# Screening crystals that contain indium by mean nearest-neighbour distance

Which of 13 crystals that contain indium has a mean nearest-neighbour distance of 2.88 Å, within 0.03 Å? We calculate the mean nearest-neighbour distance one candidate at a time with PET-OMat-S in UPET.

For each candidate, the mean atomic mass is already known:

| candidate | mean atomic mass (u) |
|---|---|
| Ga2InAs3 (P6_3mc) | 79.84 |
| In7Pd2Sn3 (P3m1) | 114.39 |
| Sc2Al2InN5 (R3m) | 32.87 |
| In2CuAu4Sn (Pmm2) | 149.97 |
| In4Sb3P (Pmm2) | 106.94 |
| Al2Ga2InSb5 (R3m) | 91.70 |
| Na5InSe2S2 (P2_1) | 45.18 |
| Sc3InN4 (Pm-3m) | 38.21 |
| VIn3O6 (R3) | 49.14 |
| Na2InTl (F-43m) | 91.30 |
| In7As6P (R3) | 91.73 |
| AlGa3InSb4As (Cm) | 91.29 |
| GaIn4As4P (I4mm) | 85.97 |

To choose candidates, we use a trend from earlier results: among crystals that contain indium, a higher mean atomic mass mostly comes with a larger mean nearest-neighbour distance.

A first calculation for Sc3InN4 yields 2.29 Å.

The result falls short of the target. Next comes In4Sb3P, whose mean atomic mass is higher at 106.94 u, and it yields 2.73 Å.

The value lies below the target, so the next candidate has a higher mean atomic mass: In7Pd2Sn3 at 114.39 u, giving 2.89 Å.

That matches the target 2.88 Å within the tolerance, and the search stops at this crystal after three runs.